## Selecting from crystals of space group Cm by their effective electron masses

Among 12 crystals of space group Cm, we look for one whose effective electron mass comes to 0.378 mₑ, allowing 0.010 mₑ. The effective electron mass is obtained with LDA in CP2K, candidate by candidate.

Each candidate has a minimum direct gap known from earlier calculations. These values appear in the following table.

```
candidate    minimum direct gap (eV)
ScAlGaN3                       3.111
AlGa2InS6                      1.537
AlGa2InO6                      2.276
YAl2Ga2InP6                    1.188
Al2GaIn2N5                     1.331
Ga4As3P                        0.680
GaIn2P3                        0.633
Cd5HgTe6                       0.417
Al3GaIn2N6                     1.792
AlGa2In2As5                    0.300
Al3GaO6                        3.973
AlGa2InSe6                     1.042
```

For crystals of space group Cm, earlier results link a larger minimum direct gap to a larger effective electron mass in most cases. The choice of the next candidate follows this rule.

Calculated first, Ga4As3P has an effective electron mass of 0.065 mₑ. Since the value falls short of the target, the search moves to Al3GaO6, whose minimum direct gap of 3.973 eV is larger. Its result is 0.382 mₑ. Here the target of 0.378 mₑ is met, and the crystal in question has been found after two runs.